# The thickness of a film with (10-10) faces that brings CdTe (wurtzite) to the wanted electron affinity

For CdTe (wurtzite), I look for the thickness of a film with (10-10) faces at which the electron affinity comes to 3.818 eV, within 0.030 eV, using LDA in PySCF 2.15.1. I relaxed the crystal structures beforehand with r2SCAN, a different method from the one behind these values. Keep in mind that the setup allows 4, 7.9, 11.9 and 15.8 Å and nothing else.

At 11.9 Å, the first run comes out at 4.269 eV. Too high so far, and one point does not show which way to move. A second run at 15.8 Å gives 4.390 eV. The last step goes the wrong way, so I try 7.9 Å, on the other side. It gives 4.116 eV. The value moves toward the target without reaching it, so I go on to 4 Å and get 3.811 eV. This meets the target 3.818 eV within the tolerance, so no further runs are needed.

You can find every run from above in this table, kept in the order in which I made them.

| thickness (Å) | electron affinity (eV) |
|---|---|
| 11.9 | 4.269 |
| 15.8 | 4.390 |
| 7.9 | 4.116 |
| 4 | 3.811 |